### Determination of the thickness of a film with (110) faces at which InAs (zinc blende) attains a prescribed ionisation energy

The thickness of a film with (110) faces at which the ionisation energy of InAs (zinc blende) reaches 5.010 eV, within 0.006 eV, is determined from calculations with LDA in PySCF. Structural relaxation was carried out with PBEsol before the calculations reported here. The settings accessible to the calculations are restricted to 4.3, 6.4, 8.6 and 10.7 Å.

Starting at 8.6 Å, the calculation yields 4.998 eV.
This value is too low. Since a single run does not show in which direction the setting must be changed, a second calculation is performed at 4.3 Å, which gives 5.188 eV.
With the target between the values obtained at 4.3 Å and 8.6 Å, the next run is placed at 6.4 Å and gives 5.013 eV.
This is within the tolerance of the target, 5.010 eV, and the search was ended after three runs.